Crystals of three elements with a prescribed longitudinal speed of sound

Search among 12 crystals of three elements for a longitudinal speed of sound of 2.03 km/s, within 0.20 km/s. Each candidate is calculated separately with PET-MAD-S 1.6, using UPET.

The table gives the volume per atom of the candidates, taken from earlier calculations.

| candidate | volume per atom (Å³) |
|---|---|
| BaHF (half-Heusler) | 20.089 |
| Si2P2O (Cmc2_1) | 18.550 |
| WMo2N3 (Cm) | 9.986 |
| LiBiBr6 (R-3) | 30.008 |
| InAlN2 (P-4m2) | 12.772 |
| Li3NbS4 (P-43m) | 28.047 |
| Pt3IrSi4 (Pm) | 14.873 |
| PdPtSi2 (Pmc2_1) | 14.935 |
| YZrHf2 (P-6m2) | 24.644 |
| Li3SI (R3) | 21.235 |
| Al5RhW2 (P4/mmm) | 14.853 |
| Na3YF6 (P2_1/c) | 14.039 |

Earlier results for crystals of three elements show that those with a larger volume per atom mostly have a lower longitudinal speed of sound. This guides the choice of the next candidate.

For Al5RhW2, the first candidate, the calculated longitudinal speed of sound is 5.67 km/s.

The last result is too high, so the next candidate has a larger volume per atom: LiBiBr6, with 30.008 Å³. It gives 2.00 km/s.

This crystal meets the target 2.03 km/s within the tolerance, so it is the one sought. The search ends after two runs.